**Finding a prescribed effective electron mass within crystals that contain gallium**

Using LDA in VASP, we calculate the effective electron mass of one candidate after another from 10 crystals that contain gallium until one comes within 0.010 mₑ of 0.416 mₑ. The following table shows the band gap of the candidates, as found in earlier calculations.

```
candidate	band gap (eV)
La2ScGaO6 (P4/mmm)	2.81
Lu2AlGaO6 (C2/m)	3.81
Ga4AsP3 (Pmm2)	1.21
Al5GaN6 (P31m)	3.96
Sc4GaCuO8 (F-43m)	0.36
AlGa6InAs8 (I-42m)	0.53
Ga2InN3 (I-4m2)	0.83
GaIn2AsP2 (Imm2)	0.54
GaInBN3 (P3m1)	0.92
ScGaInN3 (P2_1)	2.21
```

Within crystals that contain gallium, earlier calculations suggest that a larger band gap usually comes with a larger effective electron mass. That tendency guides which candidate is tried next.

We start with GaInBN3. Its effective electron mass is 0.211 mₑ. As the result lies below the target, the next choice is La2ScGaO6, with a larger band gap of 2.81 eV. It gives 0.585 mₑ. From the last two results, a straight line suggests a band gap of about 1.96 eV. The remaining candidate closest to this is ScGaInN3 (2.21 eV), giving 0.416 mₑ. This crystal is therefore the one we were looking for, and no further candidates need checking.